### What strain along [11-20] under uniaxial stress gives ZnCdTe2 (P3m1) the transverse strain we want?

The aim is to find the strain along [11-20] under uniaxial stress that gives ZnCdTe2 (P3m1) a transverse strain of −0.3 %, within 0.1 %. This is worked out with a series of calculations using PBEsol in VASP 6.6.1. The possible settings are -1.5, -0.75, +0.75 and +1.5 %. Runs at other values are not an option.

The first run, at −1.5 %, gives 0.5 %. The value so far is too high. Since a crystal that is stretched in one direction usually shrinks across it, the next setting to try is +0.75 %, which gives −0.2 %. That is within the tolerance, so the search ends here after two runs.